Progress on a search of crystals of space group I-4m2 by volume per atom

Using PBEsol+D3(BJ) in SIESTA, we calculate the volume per atom of 11 crystals of space group I-4m2 one at a time until we find one at 24.7 Å³, within 0.4 Å³.

For each candidate we already know the mean atomic mass, as shown below.

```
candidate   mean atomic mass (u)
Zn2HgTe2Se                110.92
Al3Ga2Sb5                  82.92
Al3Sb2As                   66.56
In3Sb2As                  110.48
AlGa2As2P                  57.87
Hg5SeS4                   121.02
In5As2P3                   81.69
Zn4CdSe3S2                 67.50
AlIn2Sb3                  103.65
Zn5SeS4                    53.41
Ga3Sb2As                   87.94
```

Among crystals of space group I-4m2, a higher mean atomic mass has mostly gone together with a larger volume per atom in earlier results. That trend helps decide which candidate to try next. We started with In3Sb2As, which gives 31.9 Å³. Too high. We therefore moved to a lower mean atomic mass and took Al3Sb2As, with 66.56 u. It yields 26.6 Å³. The target lies lower, so we went to a crystal with a lower mean atomic mass: Zn5SeS4, at 53.41 u, which gives 19.7 Å³. That is too low, so the next candidate should have a higher mean atomic mass. We chose AlGa2As2P, whose mean atomic mass is 57.87 u, and it gives 21.7 Å³. The search has ended without a match. Taken together, the results so far and the rule that guided the search place the wanted crystal at mean atomic mass between 57.87 u and 66.56 u, but none of the untried candidates falls in that range. The nearest result came from Al3Sb2As, at 26.6 Å³.